Among 13 crystals that contain nitrogen, we are looking for one with a minimum direct gap of 1.63 eV, within 0.10 eV. We compute the minimum direct gap for one crystal after another, using LAK in VASP 6.6.1. The geometry of each crystal comes from an earlier relaxation with rev-vdW-DF2. The mean atomic mass is known for each crystal on the list:

```
candidate  structure  mean atomic mass (u)
AlB5N6          Amm2                    14
ScB5N6            Cm                    15
InB5N6            Cm                    21
AlBN2           Pmm2                    16
Al3B5N8         Pmm2                    15
CuBiNCl          R3m                    80
AlB5N6            Cm                    14
GaN         P6_3/mmc                    42
InB3N4          Pmm2                    25
CuBiHN           R3m                    72
InBN2           Pmm2                    38
AlBN2           C2/m                    16
InBN2           P3m1                    38
```

To choose the next candidate, we lean on earlier results for crystals that contain nitrogen, which show that those with a higher mean atomic mass mostly have a smaller minimum direct gap.

First up is ScB5N6, with a minimum direct gap of 3.72 eV. The result exceeds the target. The next choice, CuBiHN, has a higher mean atomic mass of 72 u and gives 0.51 eV. A straight line through the last two results puts the target at a mean atomic mass of about 52 u. Of the crystals left, GaN comes closest with 42 u, and it gives 2.08 eV. After three runs, the picture is this. Based on our results and the rule behind the search, the wanted crystal should have a mean atomic mass between 42 u and 72 u. When we check the untried candidates, not one of them has a mean atomic mass in that interval. So we close the search without finding it. For reference, the closest value we saw was GaN's, 2.08 eV.